The aim is to find, among 16 crystals with the Heusler structure, a crystal with a Fermi velocity of 1.94 ×10⁵ m/s, accepted within 0.20 ×10⁵ m/s. Each candidate is calculated separately with PBEsol, using Quantum ESPRESSO.

The following table gives the volume per atom of the candidates, as obtained in earlier calculations.

```
candidate  volume per atom (Å³)
TiAlFe2                    11.9
HfAlCu2                    14.4
LiSnPb2                    26.1
GaFe2Co                    11.4
TiZn2Ni                    12.9
VGaPt2                     14.6
FeCoNi2                    10.8
TaAgRu2                    15.1
CuAgPt2                    14.6
ScAlAg2                    17.2
Co2NiGe                    10.9
HfNi2Sb                    15.0
AlCo2Mo                    12.3
MnNi2Sn                    13.2
LiPd2Si                    12.7
TiZnCu2                    12.8
```

In earlier results for crystals with the Heusler structure, the Fermi velocity mostly rises with the volume per atom, so that a larger volume per atom goes with a higher Fermi velocity. The candidates are chosen accordingly. For the first candidate, TiAlFe2, the calculation gives 2.17 ×10⁵ m/s. The result is above the target. The search therefore moves to a crystal with a smaller volume per atom, GaFe2Co (11.4 Å³), which gives 2.67 ×10⁵ m/s. The calculation for GaFe2Co did not follow the rule of thumb and moved away from the target. This means the volume per atom does not account for everything, and further candidates are tried. Because the value is too high, the search turns to FeCoNi2, which has a smaller volume per atom (10.8 Å³). The calculation gives 1.95 ×10⁵ m/s. That meets the target of 1.94 ×10⁵ m/s within the tolerance, and the search stops after three runs.